The question is which pressure gives GaInCu2S4 (I-42m) a band gap of 0.44 eV, within a tolerance of 0.01 eV. Each step is a calculation with PBEsol, carried out in VASP. Because runs can only be performed at 0, 1.5, 3, 4.5 and 6 GPa, the question comes down to choosing among these settings.

The search begins at 0 GPa, where the result is 0.26 eV. The search began at the edge of the range, where the result turned out too low. That narrowed the options to settings on one side only, and the following run, with 1.5 GPa, gives 0.33 eV. A linear estimate from the last two runs points to roughly 3.9 GPa, so the next run uses the nearest available setting, 4.5 GPa, and yields 0.44 eV. That falls inside the tolerance, which brings the search to a close.